### Screening of crystals of space group R3m for a given density

Which of 12 crystals of space group R3m has a density of 3.7 g/cm³, within 0.2 g/cm³? Density is calculated for one candidate at a time with PBE+D3(BJ) in GPAW 26.7.0. The following table lists the known mean atomic mass of each candidate.

```
candidate,mean atomic mass (u)
TaVMo2O11,39.99
Sc2TeSeS,65.71
VTeSe,85.84
SnTeS,92.79
GaAuSeS,94.43
BiSbTe3,142.71
ReW3Se4S4,98.49
SbAsTe2S,96.79
Mg2PBr,39.87
CdHgPCl,94.86
AlInPCl,52.06
NbTe2,116.04
```

Trend used for selection, valid for crystals of space group R3m: a higher mean atomic mass usually goes with a higher density, according to earlier results.

For BiSbTe3, the first candidate, the calculation gives 7.3 g/cm³.

Too high. Next candidate with a lower mean atomic mass: VTeSe (85.84 u), result 6.6 g/cm³.

The value is too high. Mg2PBr, whose mean atomic mass is lower at 39.87 u, is calculated next and gives 2.5 g/cm³.

A straight line through the last two results puts the target at a mean atomic mass of about 53.32 u. Of the candidates left, AlInPCl comes nearest, at 52.06 u, and it gives 3.8 g/cm³.

The crystal sought has been found, after four runs.